Finding the biaxial strain in its plane that gives Hf2GeSnO6 (single layer) a chosen effective electron mass

Which biaxial strain in its plane gives Hf2GeSnO6 (single layer) an effective electron mass of 1.23 mₑ? The tolerance is 0.01 mₑ. Runs with SCAN in VASP settle this. The structures used here come from an earlier relaxation with r2SCAN. Only the settings 0, +0.5, +1 and +1.5 % are available for runs.

At +0.5 % the result is 1.16 mₑ. The value is too low. One run gives no direction. The second run, at 0 %, yields 1.23 mₑ. This is close enough to the target. No further runs are needed.